I looked for the pressure that brings the lattice parameter a of ReWS4 (P2_1/m) to 5.672 Å, within 0.002 Å, using rev-vdW-DF2 in VASP and trying one setting after another. Runs are possible only at 0, 1, 2 and 3 GPa, so that is the set of settings to choose from.

The first run, at 0 GPa, gave 5.695 Å.
Since the value was too high and pressure usually shortens the lattice parameters, the sensible next step was 2 GPa. It gave 5.671 Å.
Since this lies within the tolerance, the search was complete after two runs.